At which strain along [0001] under uniaxial stress does the volume per atom of CuSn (NiAs type) reach 18.76 Å³, to within 0.01 Å³? Calculations with PET-MAD-S 1.6 in UPET are used to find out. The choice of settings is limited to -0.5, 0, +0.5 and +1 %, and no further values can be calculated.

At 0 %, the starting point, the result is 18.68 Å³.

The current value is too low. It is known that stretching a crystal usually gives it more volume, so the appropriate next step is +1 %, for which the value is 18.76 Å³.

At +1 %, with 18.76 Å³, the target of 18.76 Å³ is met. This took two runs.